We search for the biaxial strain in the (001) plane that brings the strain normal to the plane of LiTiPbH6 (F-43m) to 1.5 % within 0.1 %, using PET-OMat-S in UPET. The available runs cover -2, -1, +1 and +2 % and no settings in between.

We start at +2 % and obtain -1.4 %. The current result is too low, and a crystal that is stretched in a plane usually gets thinner across it. The search therefore tries -1 % next and obtains 0.7 %.

The straight line through the two latest runs hits the target at about -2.1 %. We take -2 %, the nearest setting, and obtain 1.5 %. That result meets the tolerance, and the search ends after three runs.